Which of 8 crystals of space group I-4 has a band gap of 0.717 eV, within 0.040 eV? The band gap is calculated for one candidate at a time with PBEsol in PySCF 2.15.1. The calculations use structures relaxed earlier with PBE.

The table lists the known mean atomic mass of every candidate.

| candidate | mean atomic mass (u) |
|---|---|
| SrCaZrHfO6 | 49.34 |
| In2CdTe4 | 121.78 |
| Ga2CdTe4 | 108.89 |
| Si9C | 26.48 |
| Si9Sn | 37.15 |
| Al2CdTe4 | 96.68 |
| Si9Pb | 46.00 |
| Si9Ge | 32.54 |

In earlier results for crystals of space group I-4, those with a higher mean atomic mass mostly showed a larger band gap. Candidates are chosen with this in mind.

1. The first candidate, Al2CdTe4, gives a band gap of 1.605 eV.
2. Too high, so the search turns to a lower mean atomic mass, choosing SrCaZrHfO6 (49.34 u), which gives 3.903 eV.
3. Against the rule of thumb, SrCaZrHfO6 lies further from the target, a sign that mean atomic mass is not all that counts. To lower the result, Si9C, with a lower mean atomic mass of 26.48 u, is calculated next: 0.718 eV.

This crystal meets the criterion, and the search concludes after three runs.